### Finding the right biaxial strain in the (001) plane for a chosen volume per atom in GaAs (zinc blende)

At which biaxial strain in the (001) plane does the volume per atom of GaAs (zinc blende) reach 22.221 Å³, within 0.040 Å³? Calculations with PBEsol in Quantum ESPRESSO 7.5 can answer this. Runs were possible at a fixed set of settings only. These were -3, -2, -1 and 0 %.

We start at 0 %. The result is 22.719 Å³. It is known that stretching a crystal usually gives it more volume. With the value too high, the search turns to −2 %. The result there is 22.198 Å³.

This is close enough. At −2 %, the value is 22.198 Å³. The search took two runs. To hit 22.221 Å³ exactly, the setting would be roughly −1.91 %, judging by interpolation between the runs.